The task is to find the pressure that brings the minimum optical phonon frequency of GaInAs2 (P-4m2) to 55.49 cm⁻¹, within 0.50 cm⁻¹, using PET-MAD-S 1.6 in UPET 0.3.1. Our options for the calculation are 0, 1.5, 3, 4.5 and 6 GPa. Any answer has to be one of these.

The first run, at 0 GPa, gives 66.44 cm⁻¹. Look at where we started: an end of the range, and the value was already too high. Only one direction is left, so we go to 3 GPa, which gives 61.33 cm⁻¹. If the change were linear, the target would be at about 6.4 GPa. Nearest to that is 6 GPa, and the run there gives 55.53 cm⁻¹. Close enough to 55.49 cm⁻¹, and the search ends after three runs.

Below is every run from the steps above, kept in the order they happened.

<table>
<tr><th>pressure (GPa)</th><th>min. optical phonon at Γ (cm⁻¹)</th></tr>
<tr><td>0</td><td>66.44</td></tr>
<tr><td>3</td><td>61.33</td></tr>
<tr><td>6</td><td>55.53</td></tr>
</table>